The question is at which isotropic strain the pressure of InAs (zinc blende) reaches -4.0 GPa, to within 0.2 GPa. Calculations with the unnamed plane-wave code at the r2SCAN level are used to answer it. Calculations are, however, available only at +0.5, +1, +1.5, +2, +2.5 and +3 %, so the answer must be drawn from these settings alone.

We begin at +0.5 %, which gives -0.8 GPa.

+2 % is the setting taken next. The reasoning is straightforward: the value is at present too high, and compressing the lattice raises the pressure. At +2 % the calculation gives -3.0 GPa.

Taking the last two results to lie on a straight line gives an estimate of about +2.68 %, and the run is made at the nearest available setting, +2.5 %. It gives -3.6 GPa.

Drawing a straight line through the two most recent results, one expects the target at roughly +2.83 %. At +3 %, the nearest available setting, the value is -4.1 GPa.

This falls within the tolerance, and the search concludes after four runs.